## Matching a chosen Young's modulus within crystals that contain aluminium

Of 10 crystals that contain aluminium, one is sought whose Young's modulus is 404.25 GPa, within 10.00 GPa. Runs use LDA in CP2K, one candidate after another. The formation energy of every candidate is already known from earlier calculations. The values are these.

| candidate | structure | formation energy (eV/atom) |
|---|---|---|
| ScAlN2 | R-3m | -1.96 |
| Al2GaInSb4 | Pm | -0.14 |
| Al2HgTe4 | P-42m | -0.38 |
| AlGaInP3 | P3m1 | -0.40 |
| Al2TeSe | P6_3mc | -0.51 |
| Al4Sb3As | R3m | -0.24 |
| Sc3AlN4 | Pm-3m | -2.11 |
| Al2InAsP2 | I-4m2 | -0.44 |
| Al3Ga2InP6 | P31m | -0.49 |
| Al3GaSb4 | Pm | -0.17 |

For crystals that contain aluminium, earlier results link a higher formation energy with a lower Young's modulus in most cases. That trend steers the choice of candidate.

The first candidate is Al2TeSe, with a Young's modulus of 42.28 GPa. Since the value is too low, Sc3AlN4 is chosen for its lower formation energy of -2.11 eV/atom. Its result is 422.29 GPa. Linear estimate from the last two results: a formation energy of about -2.03 eV/atom. The closest remaining candidate is ScAlN2, at -1.96 eV/atom. It gives 409.64 GPa. This crystal is the one sought. The search is complete after three runs.